## Which of the crystals of space group P3m1 has the wanted effective hole mass

This search goes through 13 crystals of space group P3m1 for an effective hole mass of 0.12 mₑ, within 0.03 mₑ. WC calculations in GPAW 26.7.0 treat one candidate at a time.

Below is the minimum direct gap for each candidate, as found in earlier calculations.

| candidate | minimum direct gap (eV) |
|---|---|
| MgCd2Se3 | 0.920 |
| MgCd2S3 | 1.465 |
| MgZnCdS3 | 1.603 |
| LiSbS2 | 0.742 |
| Al3SbAs2 | 0.687 |
| MgHgTeSe | 0.328 |
| ScBN2 | 1.980 |
| GaBN2 | 2.986 |
| MgCd2Te3 | 1.040 |
| ScAlGa2N4 | 2.442 |
| LuScO3 | 3.928 |
| ZnBeS2 | 3.124 |
| ScAgS2 | 1.861 |

Among crystals of space group P3m1, a larger minimum direct gap has mostly gone with a larger effective hole mass in earlier results. The choice follows this trend.

For ScAlGa2N4, the first candidate, the effective hole mass comes out as 0.57 mₑ. That is too high, so the next candidate has a smaller minimum direct gap: Al3SbAs2, at 0.687 eV. It gives 0.23 mₑ. Above the target. MgHgTeSe has a smaller minimum direct gap, 0.328 eV, and gives 0.12 mₑ. The result lies within the tolerance, so this is the crystal being sought.